This page records a search for the biaxial strain in the (0001) plane at which the volume per atom of Ge3Sn3N8 (R-3m) comes to 12.35 Å³, with a tolerance of 0.02 Å³. All runs use SevenNet-0 in SevenNet. We can run calculations at 0, +0.75, +1.5 and +2.25 % and at no other settings.

The first run, at 0 %, gives 11.97 Å³.
The current value is too low. It is known that stretching a crystal usually gives it more volume, so +0.75 % is the sensible next step. The run at +0.75 % gives 12.10 Å³.
On a straight line through the two most recent points, the target would be met at about +2.19 %. The closest available setting, +2.25 %, gives 12.36 Å³.
The result lies within the tolerance, which ends the search after three runs.